In this exercise, the biaxial strain in its plane is varied until the effective hole mass of WTeSe (single layer) lies within 0.005 mₑ of 0.539 mₑ. The effective hole mass is calculated with PBE in the unnamed code. Runs can only be set up at the following settings: -2, -1, 0 and +1 %.

We start at 0 % and obtain 0.526 mₑ.

At this point the result is too low, but one run cannot show the direction. A second run at -1 % yields 0.553 mₑ.

The search ends without a match. The settings -1 % and 0 % are next to each other among those available, and 0.539 mₑ falls between their results, but neither result is within the tolerance. The nearest is 0 % at 0.526 mₑ, and a linear interpolation puts the target at roughly -0.5 %.